For Nb (bcc), the biaxial strain in the (001) plane is varied until the in-plane stress is within 0.30 GPa of -1.68 GPa. All runs use PBE in CP2K 2026.2. The permitted settings are -1.5, -0.75, +0.75 and +1.5 %. No other values can be requested.

The first run, at +0.75 %, gives 1.59 GPa. -0.75 % is chosen next. The value so far is too high, and more stretching needs more tensile stress. The run with -0.75 % gives -1.78 GPa.

That lies within the tolerance, so no further runs are made. Interpolation between runs places exactly -1.68 GPa at about -0.705 %.